Which of 9 crystals that contain lead has a minimum direct gap of 1.176 eV within 0.050 eV is determined by AM05 calculations in VASP, one candidate at a time. The underlying structures come from a prior relaxation with PBEsol.

The candidates, with their known mean atomic mass:

```
candidate,structure,mean atomic mass (u)
Cs2Pb2BrCl5,Cmmm,93.7
CaPbSb4O12,P-31m,51.5
TlPbI2Br,P4/mmm,149.1
Zn4PbSe5,R3m,86.4
CsPbI3,cubic perovskite,144.2
Hf2SnPb3O9,P4/mmm,82.8
Cs4SnPbCl12,P4/mmm,71.3
Na6WPbO8,P2,41.1
HfTi2Pb3O9,Cmmm,69.3
```

For crystals that contain lead, earlier results show that a higher mean atomic mass mostly goes with a smaller minimum direct gap, and the choice of candidates follows this. The minimum direct gap of HfTi2Pb3O9, the first candidate, comes out as 2.095 eV. The result is too high. Next is CsPbI3, whose mean atomic mass is higher (144.2 u), giving 1.243 eV. To lower the result, TlPbI2Br is chosen for its higher mean atomic mass of 149.1 u. It gives 1.140 eV. The result is within tolerance, and the search ends with this crystal after three runs.